I searched 10 films that contain niobium for a density of states near the Fermi level of 0.520 states/eV per atom, allowing 0.010 states/eV per atom either way, calculating one candidate at a time with PBEsol in VASP 6.6.1.

The table below lists the mean nearest-neighbour distance of each candidate, taken from earlier calculations.

| candidate | crystal structure | film | mean nearest-neighbour distance (Å) |
|---|---|---|---|
| NbWSi4(100) | – | 8 Å, Si at the surface | 2.549 |
| Nb5Te4(001) | I4/m | 5.5 Å | 2.710 |
| NbAlCo2(110) | P4/mmm | 5.9 Å | 2.484 |
| HfNbN2(001) | Pmmn | 5.3 Å | 2.144 |
| ZrTiNbN3(110) | I4mm | 6.6 Å | 2.093 |
| TaNb2CN2(001) | Immm | 14.0 Å | 2.144 |
| Y2Nb2AuPd(110) | – | 9 Å, Au at the surface | 2.732 |
| TaNbCN(11-20) | R-3m | 6.3 Å | 2.088 |
| NbAl2Ru3(010) | Cmmm | 6.4 Å | 2.607 |
| NbSi3C4(11-20) | R3m | 7.8 Å | 1.861 |

For films that contain niobium, the earlier data suggest a pattern: the mean nearest-neighbour distance and the density of states near the Fermi level mostly rise together. So when I needed a higher density of states near the Fermi level, I looked at candidates with a larger mean nearest-neighbour distance.

First I calculated NbAlCo2(110) and got 0.800 states/eV per atom. Too high. I picked HfNbN2(001) next, with a smaller mean nearest-neighbour distance of 2.144 Å, and obtained 0.632 states/eV per atom. A linear estimate from the last two results points to a mean nearest-neighbour distance of about 1.917 Å. Among those left, NbSi3C4(11-20) with 1.861 Å comes closest, and its result was 0.208 states/eV per atom. From a linear estimate through the last two results, the target lies near a mean nearest-neighbour distance of 2.069 Å. The closest remaining candidate is TaNbCN(11-20), at 2.088 Å. It gave 0.557 states/eV per atom. The search ended with no crystal found. From the rule I followed and the values collected so far, I expected the mean nearest-neighbour distance of the wanted crystal to fall between 1.861 Å and 2.088 Å. No candidate left untried has a mean nearest-neighbour distance in that interval. Of the crystals I did compute, TaNbCN(11-20) came closest, with 0.557 states/eV per atom.